Goal: find the share of C replaced by Si that brings the volume per atom of C (diamond) to 5.6 Å³, give or take 0.7 Å³. Method: Tersoff, code: LAMMPS 22 Jul 2025. Only 0, 50, 87.5 and 100 % are available as settings for a run.

At 100 % the result is 20.0 Å³. Because the first run already used an extreme setting and its value was too high, the search can only move in one direction. We tried 87.5 % next, which gives 16.9 Å³. Drawing a straight line through the last two points puts the target near 42 %. So we go to 50 %, which gives 10.4 Å³. From the last two runs, a straight line predicts the target at roughly 22 %. The nearest setting on offer is 0 %. It yields 5.7 Å³. That meets the target of 5.6 Å³ within the tolerance, so no further runs are needed.